Searching crystals of space group I-42d for a chosen band gap

The aim is to find, among 9 crystals of space group I-42d, a crystal with a band gap of 2.6 eV, allowing 0.1 eV. Calculations with HSE06 in the unnamed code are done for one candidate after another. For each candidate, the table below lists the formation energy obtained in earlier calculations.

```
candidate,formation energy (eV/atom)
Lu2SnTe,-0.569
AlAgS2,-0.909
AgBSe2,-0.151
LiGaSe2,-1.046
MgZnTe2,-0.820
AlAgSe2,-0.769
SiPbP2,-0.026
AlAgTe2,-0.499
GaAlAs2,-0.544
```

Among crystals of space group I-42d, a higher formation energy has mostly gone together with a smaller band gap in earlier results, and the search makes use of this.

1. We begin with LiGaSe2, for which the calculation gives 3.2 eV.
2. Being above the target, this result leads us to MgZnTe2, which has a higher formation energy of −0.820 eV/atom. The calculation returns 2.7 eV.

This crystal is therefore the one being looked for, and the search stops.